Calculations with r2SCAN in GPAW were used to find the pressure at which the mean nearest-neighbour distance of GaAlP2 (R3m) came to 2.359 Å, to within 0.002 Å. Runs were available for 0, 1.5, 3 and 6 GPa, and only for these.

The run at 6 GPa came first and yielded 2.325 Å.
3 GPa was run next and gave 2.347 Å. It lay on the side indicated by physics, since pressure usually brings the atoms closer together and the value so far had been too low.
A linear estimate from the last two runs put the target at about 1.4 GPa. The run was made at 1.5 GPa, the closest setting available, and gave 2.359 Å.
This was within the tolerance, and the search ended after three runs.

All runs are collected in the table below, in the sequence in which they were performed.

| pressure (GPa) | mean nearest-neighbour distance (Å) |
|---|---|
| 6 | 2.325 |
| 3 | 2.347 |
| 1.5 | 2.359 |